**Locating a target electron affinity among sheets that contain sulfur**

The question is which of 14 sheets that contain sulfur has an electron affinity of 5.387 eV, within 0.080 eV. The electron affinity is calculated with r2SCAN in VASP, one candidate at a time. All structures used here had previously been relaxed with PBE.

For each candidate the band gap is known from earlier calculations and appears in the following table.

| candidate | band gap (eV) |
|---|---|
| NiPS3 | 0.833 |
| PtS2 | 1.981 |
| Hf3TeSe4S | 0.791 |
| GeSnS4 | 1.254 |
| Pt2SnS6 | 2.184 |
| Cr3CoS4Br4 | 0.551 |
| As4SeS5 | 2.475 |
| Bi2Te2S | 1.201 |
| ZrTiPtS6 | 1.175 |
| Y2Te2S | 0.999 |
| TiS2 | 1.033 |
| Sc2Ge2S5 | 1.240 |
| VSeS | 0.635 |
| Al2SeS | 2.352 |

Earlier results for sheets that contain sulfur show that those with a larger band gap mostly have a smaller electron affinity. The choice of candidate follows this rule.

The first candidate is NiPS3, with an electron affinity of 4.930 eV. This result is too low, so a crystal with a smaller band gap is taken next: VSeS, with a band gap of 0.635 eV. It gives 5.437 eV. The result meets the target of 5.387 eV within the tolerance, so this is the crystal sought.